I want the share of Zr replaced by Nb at which ZrB2 (P6/mmm) has a volume per atom of 9.289 Å³, to within 0.050 Å³. The runs are PET-MAD-S 1.6 calculations in UPET 0.3.1. The settings available to me are 0, 25, 50, 75 and 100 %, and no others.

First run at 50 %: 9.755 Å³. Too high, and the direction is unknown after one run. Second run at 100 %: 9.322 Å³. That is within the tolerance, so I stop here after two runs.